### Finding the right biaxial strain in the (110) plane for a chosen mean nearest-neighbour distance in AlGa2P3 (I-4m2)

At which biaxial strain in the (110) plane does the mean nearest-neighbour distance of AlGa2P3 (I-4m2) reach 2.3545 Å, give or take 0.0010 Å? Calculations with PET-MAD-S 1.6 in UPET 0.3.1 can answer that. Only -1, 0, +1 and +2 % are available as settings for the runs.

The first run, at +2 %, gives 2.3801 Å. With the current value too high, we can use a simple physical fact. Stretching a crystal usually moves its atoms apart. Following this, the search moves to +1 % and obtains 2.3715 Å. The last two runs, joined by a straight line, reach the target at roughly -1.0 %. So the next run is at -1 %, the nearest setting available, giving 2.3547 Å. That is within the tolerance, so the search ends here after three runs.

Here is the full list of runs, set out in the order in which they were made.

| strain (%) | mean nearest-neighbour distance (Å) |
|---|---|
| 2 | 2.3801 |
| 1 | 2.3715 |
| -1 | 2.3547 |